For ZrTi3O8 (P-4m2), we look for the biaxial strain in the (001) plane that gives a band gap of 1.97 eV, accepting a deviation of 0.02 eV. The runs are done with CP2K at the LDA level. The calculations used structures that had first been relaxed with PBE. The runs can only be carried out at the following settings: -2.4, -1.2, 0, +1.2 and +2.4 %.

The first run, at -1.2 %, gives 2.02 eV. Too high. To learn the direction, we make a second run at 0 %, which yields 1.91 eV. The search ends without a match. The settings -1.2 % and 0 % are neighbours, and the target of 1.97 eV lies between their results, but neither result is within the tolerance. The closer of the two is -1.2 %, with 2.02 eV. A straight line between the two results reaches the target at about -0.7 %.